Biaxial strain in the (001) plane as a control on the in-plane stress of HfTiW2Mo2 (Imm2)

Which biaxial strain in the (001) plane gives HfTiW2Mo2 (Imm2) an in-plane stress of −3.186 GPa, within 0.600 GPa, is the question here, and calculations with PBEsol in Quantum ESPRESSO settle it. Runs are available at -2, -1, +1 and +2 % and at no other settings.

A first run at +1 % returns 2.881 GPa.

The search now has a value that is too high. Because more stretching needs more tensile stress, it turns to −1 %, and this run produces −3.070 GPa.

This is within the tolerance of the target value, so the search ends.